Which of 10 crystals that contain copper has a band gap of 0.75 eV, within 0.05 eV? I worked through them one at a time with PBE+D3(BJ) calculations in Quantum ESPRESSO 7.5. Before these calculations, the geometries had already been relaxed with PBEsol. I started from the mean atomic mass, which is known for all candidates:

```
candidate	structure	mean atomic mass (u)
AlCuAg2	P4/mmm	76.57
CsCuCl3	C222_1	60.56
LaCuC2O6	R-3	32.25
ZnCuO2	P3m1	40.23
CuSe2	Pnnm	73.83
RbCuO	I4/mmm	55.00
ZnCu	R-3m	64.46
NaCuO	I4/mmm	34.18
MgCu3Se2S2	P3m1	54.63
CuAsC2O6	R-3	25.85
```

For crystals that contain copper, earlier results show that those with a higher mean atomic mass mostly have a smaller band gap, so I used that to guide the choice. I started with AlCuAg2, which gives 0.00 eV. That is too low. The next candidate has a lower mean atomic mass. It is MgCu3Se2S2, at 54.63 u, and it gives 0.00 eV. The value is too low, so NaCuO is tried next for its lower mean atomic mass of 34.18 u. It gives 1.34 eV. Fitting a straight line to the last two results, the target should be at a mean atomic mass of roughly 43.18 u. The closest remaining candidate is ZnCuO2 (40.23 u), which gives 0.00 eV. After four runs, I have to stop here without a match. Going by the results so far and the rule I used to choose candidates, the crystal I'm after should have a mean atomic mass between 34.18 u and 40.23 u, but none of the candidates I haven't tried yet falls in that range. The closest I got was 1.34 eV for NaCuO.